## Reaching a chosen density in LaYO3 (P3m1) by adjusting pressure

Calculations with PBEsol in VASP are used to determine the pressure at which the density of LaYO3 (P3m1) comes to 6.41 g/cm³, within a tolerance of 0.01 g/cm³. The calculations, however, can only be carried out at 0, 1.5, 3 and 6 GPa, and at no other settings.

We begin at 0 GPa, where the calculation yields 6.26 g/cm³. The result up to this point is too low. It is known that pressure raises the density, so the setting has to be shifted accordingly, and with 1.5 GPa the calculation gives 6.33 g/cm³. Drawing a straight line through the two latest results, we expect the target near 3.2 GPa. We therefore run at 3 GPa, the closest setting available, and obtain 6.41 g/cm³. This lies within the tolerance of the target, so the search ends here.